Among 12 crystals that contain germanium, the aim is to find a crystal with a band gap of 1.861 eV, within 0.100 eV. The calculations use RPBE in GPAW 26.7.0 and treat one candidate at a time. All structures used here had first been relaxed with PBEsol. The table below gives the known mean atomic mass of each candidate.

```
candidate           mean atomic mass (u)
Re6GePbC2 (P4/mmm)                   142
HfIn2GeO7 (Cm)                        54
Si7Ge5 (Cm)                           47
ZrHfGeO6 (P3m1)                       49
Cd2SiGeO6 (R3)                        42
Mg4Hf2SiGeN8 (P1)                     42
Co2Ni2SiGe3 (Pm)                      60
GeSn2Pb3 (Imm2)                      155
GeO2 (Pbcn)                           35
PdPt3Si3Ge (Pm)                      106
GeSnPb3C3 (Pm)                       106
GeSeS (C2)                            61
```

Since earlier results for crystals that contain germanium show that those with a higher mean atomic mass mostly have a smaller band gap, the mean atomic mass of each candidate offered a guide to where its band gap would lie.

Starting with Mg4Hf2SiGeN8, the calculation gives 2.817 eV. With the value too high, a candidate with a higher mean atomic mass follows. GeSeS, whose mean atomic mass is 61 u, gives 1.836 eV. The search ends here, as this crystal is the one that was looked for.